Calculations with PBE in GPAW 26.7.0 were performed for one candidate at a time, to identify which of 9 crystals that contain sulfur has a minimum direct gap of 1.670 eV within 0.050 eV. Prior to these calculations, the crystal structures were relaxed with PBEsol.

For all candidates, the mean atomic mass is already known and is given in the following table.

<table>
<tr><th>candidate</th><th>structure</th><th>mean atomic mass (u)</th></tr>
<tr><td>ZnCd3HgS5</td><td>Cm</td><td>76</td></tr>
<tr><td>Li12Au4SO11</td><td>Amm2</td><td>39</td></tr>
<tr><td>Mg5HgTe5S</td><td>Cm</td><td>83</td></tr>
<tr><td>KPH2SO3</td><td>Cm</td><td>19</td></tr>
<tr><td>Na3PS4</td><td>I-43m</td><td>29</td></tr>
<tr><td>Zr3TiS8</td><td>I-42m</td><td>48</td></tr>
<tr><td>ScZn2S3F</td><td>P-6m2</td><td>42</td></tr>
<tr><td>AlCd2AgS4</td><td>Pmn2_1</td><td>61</td></tr>
<tr><td>CdHgSnSe2S2</td><td>C2</td><td>93</td></tr>
</table>

Among crystals that contain sulfur, a higher mean atomic mass has mostly gone with a smaller minimum direct gap in earlier results, and the selection was made accordingly. For AlCd2AgS4, the first candidate, the calculated minimum direct gap is 1.498 eV. Too low. Moving to a lower mean atomic mass, the next candidate is Zr3TiS8 (48 u), which yields 0.764 eV. The result for Zr3TiS8 moved away from the target, contrary to the rule of thumb, so the mean atomic mass alone does not determine the outcome. The search was continued. Since the value falls short of the target, Na3PS4 was taken next because of its lower mean atomic mass of 29 u. The result is 2.221 eV. Connecting the last two results by a straight line gives a mean atomic mass of about 36 u for the target. The next candidate, Li12Au4SO11 (39 u), gives 1.672 eV. With 1.672 eV, Li12Au4SO11 satisfies the target of 1.670 eV. In total, four runs were made.